Which of 8 crystals that contain nickel has a mean nearest-neighbour distance of 2.414 Å, within 0.030 Å? The mean nearest-neighbour distance is calculated with PBE in CP2K 2026.2, one candidate at a time. Below, the candidates are listed with their known mean atomic masses.

```
candidate   structure  mean atomic mass (u)
CoNiTe2         P-3m1                 93.21
LiNiBrO6         P312                 26.84
Mn3NiN          Pm-3m                 47.50
NiH         rock salt                 29.85
Ti2NiPtSi2     P2_1/m                 67.61
CrNi2S4        spinel                 42.52
LaNi2As2       P4/nmm                 81.23
Ni4SiGe          R-3m                 55.91
```

Earlier results for crystals that contain nickel show that those with a higher mean atomic mass mostly have a larger mean nearest-neighbour distance. This guides the choice of the next candidate.

First calculated: NiH, giving 1.861 Å. The value falls short, so the next choice is Ti2NiPtSi2, with a higher mean atomic mass of 67.61 u. It comes out at 2.424 Å. So this crystal meets the target 2.414 Å, and no further candidates need to be checked.